We want to find the share of Sn replaced by Ru at which the mean nearest-neighbour distance of BaSnO3 (cubic perovskite) reaches 2.1777 Å, within 0.0040 Å. We answer this with calculations using PBEsol in VASP. Only the following settings are possible for the runs: 0, 33.3, 66.7 and 100 %.

The first result, at 33.3 %, is 2.1987 Å.

This is above the target. We cannot yet tell which way to move. A second run at 66.7 % gives 2.1760 Å.

This is within the tolerance, and the search is finished.